One candidate at a time, the volume per atom of 8 crystals that contain indium is calculated with PBEsol in VASP until one comes to 22.50 Å³ within 0.40 Å³. Known values of mean atomic mass for all candidates are as follows.

| candidate | structure | mean atomic mass (u) |
|---|---|---|
| In6TeO12 | R-3 | 53.1 |
| InCuAg | P-6m2 | 95.4 |
| AlInCo6N2 | P4/mmm | 52.3 |
| Ga3InN4 | Cm | 47.5 |
| GaInBiAs | Pmm2 | 117.1 |
| Mg3In | P6_3/mmc | 46.9 |
| In3CuSn | Cm | 105.3 |
| In2O3 | C2/m | 55.5 |

Earlier results for crystals that contain indium show that those with a higher mean atomic mass mostly have a larger volume per atom, which guides the choice. Starting with In2O3, the calculated volume per atom is 13.23 Å³. As the value is below the target, InCuAg is chosen next for its higher mean atomic mass of 95.4 u. It yields 16.66 Å³. The result falls short, so a higher mean atomic mass is tried: GaInBiAs, at 117.1 u, gives 29.82 Å³. The straight line through the two latest results meets the target at a mean atomic mass near 105.0 u. The next candidate, In3CuSn (105.3 u), returns 22.74 Å³. That matches the target of 22.50 Å³ within the tolerance, so this is the crystal looked for, found after four runs.